Calculations with r2SCAN in VASP 6.6.1 are used to find which of 10 crystals of space group Pmm2 has a minimum direct gap of 3.14 eV to within 0.08 eV, treating one candidate at a time. The following table gives, for each candidate, the formation energy taken from earlier calculations.

<table>
<tr><th>candidate</th><th>formation energy (eV/atom)</th></tr>
<tr><td>Zr3TiS8</td><td>-1.6244</td></tr>
<tr><td>AlIn3As2P2</td><td>-0.4424</td></tr>
<tr><td>BaPbPBr</td><td>-0.9749</td></tr>
<tr><td>ZrTiGe2O6</td><td>-2.3887</td></tr>
<tr><td>ZrTiPb2O6</td><td>-2.6629</td></tr>
<tr><td>Ba2TiSnO6</td><td>-2.9761</td></tr>
<tr><td>ZrTiSn2O6</td><td>-2.5645</td></tr>
<tr><td>Cd3HgSe2S2</td><td>-0.6267</td></tr>
<tr><td>AlGa3Sb3P</td><td>-0.2812</td></tr>
<tr><td>Ti2SnPb3O9</td><td>-2.2523</td></tr>
</table>

The choice of the next candidate is guided by earlier results for crystals of space group Pmm2, in which a higher formation energy is mostly accompanied by a smaller minimum direct gap.

1. The search starts with ZrTiGe2O6, for which the calculation gives 2.45 eV.
2. The result lies below the target. Moving to a lower formation energy, the next candidate is Ba2TiSnO6 (-2.9761 eV/atom), which gives 3.12 eV.

This satisfies the tolerance, so the crystal is the one sought. The search required two runs in total.